Searching among crystals that contain niobium for a crystal with a given density

Question: which of these 12 crystals that contain niobium reaches a density of 6.85 g/cm³, within 0.10 g/cm³? I answer it by calculating candidates one by one with PBEsol in GPAW 26.7.0. Below is the mean atomic mass of every candidate, known before the search.

| candidate | mean atomic mass (u) |
|---|---|
| Ti3NbN4 (Pm-3m) | 37 |
| Y2TaNbO8 (C2) | 48 |
| NbPt (CsCl type) | 144 |
| Nb5Si3 (P6_3/mcm) | 69 |
| ZrNb7 (P2/m) | 93 |
| CaNbCrPbO6 (F-43m) | 49 |
| ZrHf2NbO8 (P-4m2) | 56 |
| Ta2Nb2AsP3 (Pmm2) | 89 |
| ZrNbPb2O6 (P4/m) | 69 |
| ZrTiNb2Si4 (Pmm2) | 55 |
| TaNbVC3 (P-3m1) | 60 |
| NbVCS (R3m) | 47 |

Earlier results for crystals that contain niobium show that those with a higher mean atomic mass mostly have a higher density. I use this to choose the next candidate.

I start with ZrNbPb2O6, whose density comes out as 8.55 g/cm³. Too high. I move to a lower mean atomic mass and choose Y2TaNbO8 (48 u), which gives 6.68 g/cm³. Linear estimate: a mean atomic mass of about 50 u. Among the remaining crystals CaNbCrPbO6 is closest, with 49 u, and I find 6.79 g/cm³. The result is within the tolerance, so this is the crystal I wanted.